AlN (zinc blende): setting the maximum zone-centre phonon frequency without LO shift by biaxial strain in the (111) plane

Calculations in the unnamed plane-wave code with r2SCAN are used here. They should find the biaxial strain in the (111) plane at which AlN (zinc blende) reaches a maximum zone-centre phonon frequency without LO shift of 701.85 cm⁻¹, within 3.00 cm⁻¹. The choice of settings is fixed. Calculations can be done at -2, -1, 0, +1 and +2 %, and at no other values.

The search begins at 0 %, with a result of 663.54 cm⁻¹. That is too low. One run does not show which way to go. So a second run follows at -2 %. It gives 701.18 cm⁻¹. That is close enough to 701.85 cm⁻¹. The search stops after two runs.